### Searching crystals of two elements for a wanted Debye temperature

We search 11 crystals of two elements for one with a Debye temperature of 159 K, allowing 8 K either way. Each candidate is calculated on its own, with HSE06 in the unnamed code. Before we start, it helps to look at the volume per atom of each candidate. These values come from earlier calculations:

| candidate | structure | volume per atom (Å³) |
|---|---|---|
| WGe2 | I4/mmm | 14.94 |
| MoP | NiAs type | 14.11 |
| K2O | antifluorite | 21.80 |
| CdTe | R3m | 35.36 |
| NiSi | Pnma | 11.80 |
| IrW | Pmma | 14.72 |
| In2Co | P4/mmm | 19.00 |
| InMo3 | P4/mmm | 16.87 |
| NiMo3 | Pm-3n | 14.12 |
| Ni2Mo | Immm | 11.88 |
| GeO2 | I-42d | 16.56 |

Earlier results for crystals of two elements show that those with a larger volume per atom mostly have a lower Debye temperature. We use this to guide our choice.

Our first candidate, In2Co, gives 303 K. The value is above the target. We move to a larger volume per atom and pick K2O, with 21.80 Å³, which gives 290 K. Since the result is too high, the next candidate should have a larger volume per atom. We take CdTe (35.36 Å³) and get 164 K. So this is the crystal we were looking for, and the search stops here after three runs.